We look for the pressure that brings the volume per atom of Ga8Se5S3 (P3m1) to 22.75 Å³, to within 0.06 Å³, with MACE-MPA-0+D3(BJ) calculations run in MACE 0.3.16. Runs can be done only at 0, 0.5, 1 and 2 GPa.

The first run, at 0 GPa, gives 23.85 Å³. The current result is too high. Because pressure lowers the volume per atom, the step goes to 1 GPa. It gives 23.27 Å³. From a straight line through the last two points, the target lies at about 1.90 GPa. At 2 GPa, the nearest available setting, the run gives 22.75 Å³. The result is close enough to 22.75 Å³, and the search ends here.